For Ge2N2O (Cmc2_1), the thickness of a film with (110) faces is sought at which the band gap comes to 1.941 eV (within 0.010 eV). Calculations with LDA in SIESTA were used for this. Prior to these calculations, the geometries were relaxed using another method, r2SCAN. It should be kept in mind that calculations are possible at 4.9, 9.8, 14.8 and 19.7 Å and at no other settings.

The first run, at 9.8 Å, gives 2.018 eV. This is too high, and from one run the direction to go is not known, so a second run is made at 19.7 Å. It gives 2.140 eV. Since the last step went the wrong way, 4.9 Å was used next and gives 1.943 eV. With this, the tolerance is satisfied and the search was stopped.

All runs described above are listed below in the order in which they were carried out.

| thickness (Å) | band gap (eV) |
|---|---|
| 9.8 | 2.018 |
| 19.7 | 2.140 |
| 4.9 | 1.943 |